## Selecting from crystals that contain calcium by effective electron mass

The task: find which of 9 crystals that contain calcium reaches an effective electron mass of 0.63 mₑ, within 0.06 mₑ, calculating one candidate at a time with PBE in CP2K.

For each candidate, the minimum direct gap is known from earlier calculations:

| candidate | structure | minimum direct gap (eV) |
|---|---|---|
| CaZrAl2O6 | P4/mmm | 2.4 |
| CaSc2HfO6 | R3 | 4.5 |
| Ca2TiPbO6 | P4/mmm | 1.1 |
| Ba3CaH8 | Pm-3m | 0.5 |
| CaHfMoO6 | P312 | 2.7 |
| SrCaSn | Pnma | 0.3 |
| Ca3Zr2HfO9 | Cmmm | 3.7 |
| BaCaYTaO6 | F-43m | 3.4 |
| CaZn3O4 | R3m | 1.0 |

In earlier results for crystals that contain calcium, minimum direct gap and effective electron mass mostly rise together, a larger minimum direct gap coming with a larger effective electron mass. The next candidate is chosen accordingly.

The first result, for SrCaSn, is 0.19 mₑ. The value is too low, so Ca2TiPbO6 is tried next for its larger minimum direct gap of 1.1 eV. It gives 0.18 mₑ. Ca2TiPbO6 does not follow the rule of thumb: its result is further from the target. Other factors besides the minimum direct gap play a part, and the search continues. As the last value lies below the target, CaZrAl2O6, with a larger minimum direct gap of 2.4 eV, follows. It yields 0.60 mₑ. That meets the target of 0.63 mₑ, and the search stops after three runs.